Using SIESTA with LDA, we calculate the formation energy of 12 crystals of four elements one by one until one comes to -0.4589 eV/atom, within 0.1000 eV/atom.

Known values of the mean nearest-neighbour distance, from earlier calculations, are as follows:

```
candidate	structure	mean nearest-neighbour distance (Å)
BaCdW2O8	I-4	1.9099
ZrHfTiN3	P3m1	2.1805
AlGe2SbTe5	P3m1	2.8858
FeHgPd2O4	C2/m	1.9336
K8SiSn3O12	Pm	2.1283
TiNiSiGe	Pmn2_1	2.3917
ZnPb2TeSe2	Immm	2.8566
HfPbSeC	P3m1	2.3306
TiNbIr2O8	Imm2	1.9330
Rb3TaNb2O9	Cm	2.1029
ScAgSeS	Cc	2.4468
Ti2NbVO8	Pmmm	1.9453
```

Candidates are chosen using a trend seen in earlier results for crystals of four elements. Those with a larger mean nearest-neighbour distance mostly show a higher formation energy.

First, TiNbIr2O8: the result is -2.2774 eV/atom. Since the value is below the target, we turn to ScAgSeS, with a larger mean nearest-neighbour distance of 2.4468 Å. It returns -1.0795 eV/atom. To raise the value, the next candidate has a larger mean nearest-neighbour distance. This is ZnPb2TeSe2 at 2.8566 Å, giving -0.3835 eV/atom. The target is met by ZnPb2TeSe2, at -0.3835 eV/atom.